Screening crystals that contain silicon for a target minimum direct gap

Which of 13 crystals that contain silicon has a minimum direct gap of 3.8 eV, within 0.2 eV? I calculate the minimum direct gap candidate by candidate with rSCAN in VASP 6.6.1. Before these calculations, I had relaxed the crystal structures with PBEsol. Known beforehand is the mean atomic mass of each candidate, as listed here:

| candidate | structure | mean atomic mass (u) |
|---|---|---|
| ZrSi2O6 | C222 | 27.04 |
| TiSi6C7 | R3m | 21.46 |
| Si7GeC8 | R3m | 22.83 |
| Si3SnO8 | P2/m | 27.58 |
| SiSn | R3m | 73.40 |
| Si3N4 | P6_3/m | 20.04 |
| TiSiO4 | P2_1 | 23.32 |
| SiO2 | C2 | 20.03 |
| SnSiO4 | F-43m | 35.13 |
| ZnSiAs2 | I-42d | 60.83 |
| TiSi3O8 | P2/m | 21.68 |
| Si11Sn | Cm | 35.64 |
| Ru2SiGe | P2_1 | 75.71 |

Earlier results for crystals that contain silicon show that those with a higher mean atomic mass mostly have a smaller minimum direct gap. I use this to guide the choice of the next candidate.

Run 1: SiO2, with a minimum direct gap of 6.4 eV. The last value is too high. I continue with Si11Sn, whose mean atomic mass of 35.64 u is higher, and get 0.6 eV. A straight line through the last two results puts the target at a mean atomic mass of about 27.03 u. Among the remaining candidates, ZrSi2O6 comes nearest (27.04 u). It gives 5.8 eV. From a straight line through the previous two points, I expect the target at a mean atomic mass of roughly 30.35 u. I calculate Si3SnO8 (27.58 u), the nearest one left, and obtain 3.7 eV. That matches the target of 3.8 eV within the tolerance, and I stop after four runs.